**Search among crystals that contain lithium for a given effective hole mass**

Among 9 crystals that contain lithium, which one reaches an effective hole mass of 0.5 mₑ within 0.1 mₑ? WC calculations in SIESTA test one candidate at a time. The minimum direct gap of each candidate is known from earlier calculations and is listed below.

```
candidate,structure,minimum direct gap (eV)
RbLiCu2Te2,P-3m1,0.9
LiCu7O4,P2/m,0.9
LiBeAs,P4/nmm,1.4
Li2HCl,R-3m,4.0
KLiCu2Te2,P-3m1,1.0
LiNbO3,R3c,3.3
CsLi3S2,P-3m1,2.9
BaLi2Se2,I4/mmm,1.6
NaLiS2,P6_3/mmc,0.8
```

Earlier results for crystals that contain lithium show that those with a larger minimum direct gap mostly have a larger effective hole mass. This guides the choice among the candidates.

1. The search starts with RbLiCu2Te2, which gives 0.2 mₑ.
2. The value is too low. With a larger minimum direct gap of 1.6 eV, BaLi2Se2 is next and gives 0.5 mₑ.

This is the crystal that was looked for, and the search stops here.